### Tuning the volume per atom of GaCuPCl (R3m) by strain along [0001] under uniaxial stress

This page records a search for the strain along [0001] under uniaxial stress that brings the volume per atom of GaCuPCl (R3m) to 20.58 Å³ (tolerance 0.03 Å³), using PBEsol as implemented in SIESTA. Only the following settings can be computed: 0, +1.5, +3 and +4.5 %.

The first run, at 0 %, gives 20.22 Å³. The result up to this point is too low. Given that stretching a crystal usually gives it more volume, the setting +3 % is taken next, and it gives 20.59 Å³. This result is close enough to the target, within the stated tolerance, and the search ends at this point. Between the runs, interpolation gives about +2.92 % as the setting for precisely 20.58 Å³.